At what strain along [1-100] under uniaxial stress does the effective hole mass of ZnSnO3 (R3c) come to 2.61 mₑ, within 0.03 mₑ? This is answered by calculations with r2SCAN, carried out in VASP 6.6.1. The settings covered by the runs are 0, +1.2, +2.4 and +3.6 %. No other settings can be checked with this data.

The first setting tried is 0 %, and the result is 2.29 mₑ. The first run used a setting at one end of the available range, and its value came out too low. Only settings on one side of it remain, so the next run uses +2.4 %. It gives 2.59 mₑ. The result is within the tolerance, so the search stops here.